Finding the share of In replaced by Al that gives InSe (rock salt) the wanted mean nearest-neighbour distance

Goal: find the share of In replaced by Al at which InSe (rock salt) has a mean nearest-neighbour distance of 2.801 Å, give or take 0.010 Å. Method: PBEsol in the unnamed plane-wave code. The settings we could run are 0, 25, 50, 75 and 100 %. Nothing in between was computed.

Run 1 at 0 % comes out at 2.908 Å. The value from the first run is too high, and that run used the end setting of the range. So the only settings worth trying are on the opposite side. With 50 % the result is 2.804 Å. This one is inside the tolerance, and the search ends with two runs.